### Target minimum direct gap of YAlO3 (Imma): determination of the strain along [001] under uniaxial stress

Calculations with PBEsol in ABINIT determine the strain along [001] under uniaxial stress at which the minimum direct gap of YAlO3 (Imma) comes to 4.287 eV, within 0.010 eV. Settings other than -0.75, 0, +0.75 and +1.5 % are not available.

First run: 0 %, with 4.373 eV. Too high. One run gives no direction, so a second is made at -0.75 %: 4.429 eV. By a straight line through the last two results, the target lies at about +1.15 %. Run at the nearest setting, +1.5 %: 4.252 eV. A straight line through the last two runs reaches the target at about +1.06 %. The nearest available setting, +0.75 %, gives 4.314 eV. No setting meets the tolerance. The target 4.287 eV lies between the results for +0.75 % and +1.5 %, but neither is close enough. The nearest is +0.75 %, with 4.314 eV. Linear interpolation reaches the target at about +1.08 %.